Finding the biaxial strain in the (100) plane that gives W2Se3S (Cm) a chosen effective hole mass

The aim is to find the biaxial strain in the (100) plane at which W2Se3S (Cm) has an effective hole mass of 0.642 mₑ, to within 0.020 mₑ. Each trial setting is calculated with PBE+D3(BJ) using VASP. Runs are available at -3, -1.5, 0, +1.5 and +3 % and at no other settings.

We begin at 0 % and obtain 0.781 mₑ. The result is too high, but a single run says nothing about which way to go. A second run at -3 % gives 1.006 mₑ. From the last two results, a linear estimate places the target at roughly +1.9 %. The run at +1.5 %, the nearest available setting, yields 0.707 mₑ. Fitting a straight line through the last two runs, we expect the target near +2.5 %. The closest setting available is +3 %, and there the result is 0.653 mₑ. With this result inside the tolerance, we stop after four runs.